## Searching crystals that contain magnesium for a target minimum direct gap

Looking among 12 crystals that contain magnesium for a minimum direct gap of 0.507 eV within 0.100 eV. Minimum direct gap is calculated for one candidate at a time, with PBEsol in GPAW 26.7.0. Geometries come from an earlier relaxation with r2SCAN.

Mean atomic mass is known for all candidates and listed here:

```
candidate,structure,mean atomic mass (u)
Y2Mg3Bi4,P-43m,121
MgCdHgTe3,Imm2,120
MgZn2O3,P3m1,34
Mg3ZnTe4,Cmmm,81
MgAl2C2,P-3m1,20
MgCdC2S6,R-3,35
Mg3CdTe2S2,Cmm2,63
MgSiAs2O8,Amm2,28
Mg2Cd2Te2SeS,Pmm2,80
BaMgCl2F2,Cm,45
Mg3Zn2CdO6,Pm,34
Mg5Zn3Se4S4,Cm,48
```

The choice is guided by earlier results for crystals that contain magnesium: where the mean atomic mass is higher, the minimum direct gap is mostly smaller. The first candidate, Mg5Zn3Se4S4, gives 1.784 eV. To bring the result down, Mg3ZnTe4 was tried, having a higher mean atomic mass of 81 u. It gives 0.508 eV. This crystal lies within tolerance of the target, and the search is complete.